Here the candidates are 11 crystals that contain nitrogen, and the target is a density of 7.48 g/cm³ within 0.30 g/cm³. We compute it with PBE in VASP 6.6.1 for one crystal at a time. The following table gives the known mean atomic mass of each candidate.

```json
[
  {"candidate": "GaSbN2", "structure": "P3m1", "mean atomic mass (u)": 54.9},
  {"candidate": "YSc2AlIn2N6", "structure": "Cm", "mean atomic mass (u)": 43.3},
  {"candidate": "Hf3Ti3N8", "structure": "Imm2", "mean atomic mass (u)": 56.5},
  {"candidate": "TaNb2N3", "structure": "P-62m", "mean atomic mass (u)": 68.1},
  {"candidate": "Sc4C3N", "structure": "Pm-3m", "mean atomic mass (u)": 28.7},
  {"candidate": "GaIn2B3P3N3", "structure": "P31m", "mean atomic mass (u)": 38.9},
  {"candidate": "Sc5AlN6", "structure": "P-6m2", "mean atomic mass (u)": 28.0},
  {"candidate": "HfTi2N3", "structure": "Immm", "mean atomic mass (u)": 52.7},
  {"candidate": "CrMo3N4", "structure": "P2/m", "mean atomic mass (u)": 49.5},
  {"candidate": "ZrHfN2", "structure": "P-3m1", "mean atomic mass (u)": 74.4},
  {"candidate": "TiMoN2", "structure": "P-6m2", "mean atomic mass (u)": 43.0}
]
```

Previous results for crystals that contain nitrogen indicate that the density is mostly higher when the mean atomic mass is higher. That helps us choose among the candidates.

The first calculation, for TiMoN2, gives 7.17 g/cm³.

The result is below target, so YSc2AlIn2N6, with a higher mean atomic mass of 43.3 u, is next. It gives 4.84 g/cm³.

This is a step in the wrong direction: YSc2AlIn2N6 moved away from the target even though the mean atomic mass suggested otherwise. We carry on. As the value falls short of the target, the next candidate is chosen with a higher mean atomic mass. This is Hf3Ti3N8 (56.5 u), which yields 7.69 g/cm³.

So this is the crystal we were looking for.